Calculations with MACE-MPA-0+D3(BJ), carried out in MACE for one candidate after another, are used to find which of 12 point defects in crystals that contain tungsten has a change in volume per atom of 0.67 % within 0.10 %. For every candidate the distance to the site's neighbours is already known from earlier calculations. The table below collects these values.

```
candidate   crystal structure                      defect  mean distance to neighbours (Å)
W2TeS3                    R3m                    8.33% Cl                            2.486
Na2WSnO6                  R-3  Mo-doped, cell of 40 atoms                            1.933
W2TeSe2S                 P3m1  Br-doped, cell of 24 atoms                            2.712
WTeSe                  P6_3mc   I-doped, cell of 24 atoms                            2.784
CaWO4                  I4_1/a  Ti-doped, cell of 24 atoms                            1.882
W3MoSe8                  Pmm2  Cl-doped, cell of 24 atoms                            2.478
W2SeS3                   P3m1                    12.5% Ta                            2.490
WTeS                    P-6m2   I-doped, cell of 24 atoms                            2.744
W4Se3S5                    Pm                     12.5% V                            2.405
WSeS                    P-3m1  As-doped, cell of 24 atoms                            2.558
WMoTeSe3                 P3m1   I-doped, cell of 36 atoms                            2.758
WMo3Te2Se6               P3m1   I-doped, cell of 36 atoms                            2.758
```

Previous results for point defects in crystals that contain tungsten indicate that a larger distance to the site's neighbours mostly comes with a larger change in volume per atom. Candidates are chosen with this in mind. We begin with W4Se3S5 with 12.5% V, which gives −0.23 %. This is too low, so a crystal with a larger distance to the site's neighbours comes next: W2SeS3 with 12.5% Ta, with 2.490 Å. It gives 0.66 %. The crystal sought is therefore this one, found within the tolerance of the target after two runs.